This memo records a search for the biaxial strain in the (001) plane at which Ti2AlCu (P4/mmm) has a strain normal to the plane of -0.6 %, within 0.1 %, using PET-OMAD-S in UPET. Calculations can be carried out for -1, -0.5, +0.5 and +1 % only, and at no other setting.

The search starts at -1 %, which gives 1.4 %.

Status: too high. Because a crystal that is stretched in a plane usually gets thinner across it, the search moves to -0.5 %, which yields 0.6 %.

From a straight line through the two latest results, the target falls at roughly +0.25 %. The closest available setting is +0.5 %. It yields -0.6 %.

This satisfies the tolerance, so no further runs are needed. Total: three runs.

All runs described above are listed below in the order in which they were made.

| strain (%) | normal strain (%) |
|---|---|
| -1 | 1.4 |
| -0.5 | 0.6 |
| 0.5 | -0.6 |